## A search among crystals that contain selenium for a prescribed transverse speed of sound

Among 12 crystals that contain selenium, one with a transverse speed of sound within 0.1 km/s of 2.2 km/s is sought. Calculations are performed with SevenNet-l3i5 in SevenNet 0.13.0 for a single candidate at a time. The mean atomic mass of each candidate is already known and is listed below.

```
candidate            mean atomic mass (u)
Hg4TeSe3 (P3m1)                     145.9
Hg5Te4Se (I-4m2)                    159.2
MgCd2SeS2 (P3m1)                     65.4
Zn2Be2TeSe3 (Pmm2)                   64.2
Cd2Hg2SeS3 (Cm)                     100.1
LaSeO (Cmce)                         78.0
TeSeO6 (R-3)                         37.8
Au2Se3 (Fdd2)                       126.2
CsLuSeS (P2/m)                      104.7
La4Se3N2 (Pnnm)                      91.2
AlGaIn2Te3Se (Immm)                  98.5
Tl3BiSe3 (R3m)                      151.3
```

The choice of candidates is guided by earlier results for crystals that contain selenium, in which a higher mean atomic mass mostly accompanies a lower transverse speed of sound.

TeSeO6 is calculated first. Its transverse speed of sound is 4.2 km/s.

Since the result is too high, the search moves to a higher mean atomic mass. The candidate CsLuSeS, whose mean atomic mass is 104.7 u, gives 2.0 km/s.

A linear estimate from the last two results places the target near a mean atomic mass of 98.6 u. The nearest remaining candidate is AlGaIn2Te3Se, with 98.5 u, which yields 1.8 km/s.

The value obtained for AlGaIn2Te3Se runs counter to the rule of thumb and lies further from the target. Other influences besides the mean atomic mass are thus at work, and the search goes on. Since the result is too low, the search moves to a lower mean atomic mass. The candidate LaSeO, whose mean atomic mass is 78.0 u, gives 2.3 km/s.

Accordingly, this is the crystal sought, and the search is concluded.